We want the biaxial strain in the (001) plane at which Ga2O3 (C2/m) has a density of 5.70 g/cm³, give or take 0.01 g/cm³. To find it we run MACE-MPA-0 calculations with MACE 0.3.16. Keep in mind, though, that runs are possible at 0, +1, +2 and +3 % and nowhere in between.

Our opening run at +1 % yields 5.61 g/cm³.
What we have so far is too low. Physics helps here: stretching a crystal usually lowers its density. Following that, the next setting is 0 %, and it gives 5.70 g/cm³.
That is close enough, and with two runs made the search is finished.